PBE calculations in VASP are used to find the pressure at which the lattice parameter a of TaCoRhRu (Pmmm) equals 3.765 Å to within 0.002 Å. Runs are available at 0, 2.5, 5 and 7.5 GPa and at no other settings.

We begin at 0 GPa and obtain 3.775 Å.
The value obtained so far is too high. Since pressure usually shortens the lattice parameters, the next run uses 5 GPa, which gives 3.754 Å.
From the last two results, a linear estimate places the target at roughly 2.4 GPa. The run at 2.5 GPa, the nearest available setting, yields 3.764 Å.
That is within the tolerance, and the search stops here, after three runs in total.

The following table gathers the runs described above, kept in the order in which they were done.

| pressure (GPa) | a (Å) |
|---|---|
| 0 | 3.775 |
| 5 | 3.754 |
| 2.5 | 3.764 |